Here we search 9 crystals that contain cobalt for a formation energy of −0.19 eV/atom. The tolerance is 0.03 eV/atom. We calculate one candidate after the other with PBE in SIESTA. We already know the mean nearest-neighbour distance of each candidate from earlier calculations:

```
candidate	structure	mean nearest-neighbour distance (Å)
CoNiIrSi6	Imm2	2.351
Co2PtPbO4	P2/m	2.000
CoCuPt	P3m1	2.570
TiCoNi2Ge4	Pm	2.422
HfCoNiSi2	C2	2.376
YCoC2	Amm2	1.845
Co2SO	R-3m	2.211
Al3Co	Cu3Au type	2.682
CoCu2AuSn4	P3m1	2.626
```

We can lean on earlier results for crystals that contain cobalt. In those, crystals with a larger mean nearest-neighbour distance mostly had a higher formation energy. The choice follows this trend.

1. We begin with YCoC2 and get −0.40 eV/atom.
2. We are below the target. So we look for a larger mean nearest-neighbour distance. Co2PtPbO4, at 2.000 Å, gives −0.81 eV/atom.
3. This is further from the target than before, even though Co2PtPbO4 was chosen by the rule of thumb. Clearly the mean nearest-neighbour distance is not the only thing that matters. We keep going. We are below the target. So we look for a larger mean nearest-neighbour distance. CoCu2AuSn4, at 2.626 Å, gives 0.03 eV/atom.
4. From the last two results, a straight line points to a mean nearest-neighbour distance of roughly 2.462 Å. We take TiCoNi2Ge4, with 2.422 Å, as the closest. It gives −0.20 eV/atom.

It meets the target within the tolerance. We have found our crystal.